Of 14 crystals that contain indium, one was sought with a band gap of 0.99 eV, within 0.07 eV. The band gap was calculated candidate by candidate, using vdW-DF-cx in SIESTA. Geometry: relaxed with PBEsol prior to the calculations recorded here. The table gives the known mean atomic mass of every candidate.

| candidate | structure | mean atomic mass (u) |
|---|---|---|
| Mn2GaInNi4 | R-3m | 66.1 |
| InCo | CsCl type | 86.9 |
| InAlN2 | P3m1 | 42.5 |
| GaInO3 | R3c | 46.5 |
| InCuO | P2/c | 64.8 |
| Al2GaInSe6 | Cm | 71.2 |
| In5SbP4 | R3m | 82.0 |
| Sc3In2N5 | R-3m | 43.5 |
| LuIn2Pt | P4/mmm | 149.9 |
| AlInTe2 | I4/mcm | 99.3 |
| Y4AlGaIn4N10 | P2/m | 52.6 |
| InAlN2 | R3m | 42.5 |
| GaIn3N4 | P6_3mc | 58.8 |
| Al4GaInN6 | Cm | 31.4 |

Previous results for crystals that contain indium had shown that the band gap was mostly smaller where the mean atomic mass was higher. This was used to pick candidates.

Started with Mn2GaInNi4, which gave 0.00 eV.

Below target, so the search went to Al4GaInN6, whose mean atomic mass of 31.4 u is lower. Result: 2.58 eV.

The last two results, joined by a straight line, placed the target near a mean atomic mass of 52.8 u. The nearest candidate left, Y4AlGaIn4N10 at 52.6 u, was run next and gave 1.35 eV.

Fitting a straight line to the last two results pointed to a mean atomic mass of about 58.8 u. Next was GaIn3N4, with 58.8 u, the nearest available. Result: 0.17 eV.

Stopped the search after four runs. The results and the search rule placed the mean atomic mass of the wanted crystal between 52.6 u and 58.8 u. No remaining candidate had a mean atomic mass in that range. The closest was Y4AlGaIn4N10, with 1.35 eV.